Target: a mean nearest-neighbour distance of 2.042 Å for Na2TaNbO6 (R3), with a tolerance of 0.003 Å. The setting to vary is the biaxial strain in the (0001) plane, and the calculations use PBE in the unnamed code. Only the settings -3, -1.5, 0, +1.5 and +3 % are available, so the search is limited to these values.

The search opens with a run at 0 %, which gives 2.022 Å. Because stretching a crystal usually moves its atoms apart and the current value is too low, the next setting to try is +1.5 %. This yields 2.040 Å. The result matches the target within the tolerance, so we stop here.